Which of the crystals of space group C2 has the wanted formation energy?

The task is to find, among 11 crystals of space group C2, a crystal whose formation energy is −2.99 eV/atom to within 0.10 eV/atom. I run r2SCAN+rVV10 calculations in VASP for one candidate after another.

From earlier calculations I already know the mean nearest-neighbour distance of each candidate:

```
candidate     mean nearest-neighbour distance (Å)
Si11Sn                                       2.37
Si11Ge                                       2.35
Sc3Al2InN6                                   2.12
ScInSi2O7                                    1.71
MgSnP2S6                                     2.18
Li2TaNbO6                                    1.99
Na2TaNbO6                                    2.03
K2TaNbO6                                     2.10
Ti2MoSn2Se10                                 2.58
CdGe2SnO7                                    1.81
Si11C                                        2.16
```

Earlier results for crystals of space group C2 show that those with a larger mean nearest-neighbour distance mostly have a higher formation energy. I use this to guide my choice. First I calculate Na2TaNbO6, which gives −2.83 eV/atom. To bring the value down, I go to a crystal with a smaller mean nearest-neighbour distance: Li2TaNbO6 (1.99 Å). It gives −2.88 eV/atom. The result lies above the target. Next I take CdGe2SnO7, with a smaller mean nearest-neighbour distance of 1.81 Å, and obtain −1.82 eV/atom. The rule of thumb fails for CdGe2SnO7: its result lies further from the target. So the mean nearest-neighbour distance is only part of the picture, and I keep searching. Since the value is too high, I choose a crystal with a smaller mean nearest-neighbour distance, namely ScInSi2O7 at 1.71 Å. Its result is −3.06 eV/atom. This is the crystal I was looking for, so the search ends here.